**Screening of crystals with the half-Heusler structure that contain silicon for a chosen value of the elastic constant C11**

Which of 14 crystals with the half-Heusler structure that contain silicon reaches an elastic constant C11 of 98.06 GPa within 8.00 GPa? I address this with PET-OMat-S calculations in UPET, one candidate after another. For each candidate, earlier calculations provide the formation energy, which I list below.

| candidate | formation energy (eV/atom) |
|---|---|
| TiNiSi | -0.75 |
| HfVSi | 0.38 |
| GaCuSi | 0.11 |
| HfCoSi | -0.58 |
| TaIrSi | -0.71 |
| PdMoSi | 0.30 |
| RuMoSi | -0.22 |
| VFeSi | -0.33 |
| HfMoSi | 0.38 |
| NiRuSi | 0.07 |
| NbNiSi | -0.38 |
| NiCuSi | -0.09 |
| RuWSi | -0.14 |
| PdSiC | 1.11 |

Earlier results for crystals with the half-Heusler structure that contain silicon show that those with a higher formation energy mostly have a lower elastic constant C11. I use this trend to guide the choice of the next candidate. I begin with NiRuSi and find an elastic constant C11 of 194.05 GPa. Since the value is too high, the next candidate should have a higher formation energy. I take HfVSi (0.38 eV/atom), which yields 91.94 GPa. This crystal is the one sought, as its value is close enough to 98.06 GPa to meet the tolerance.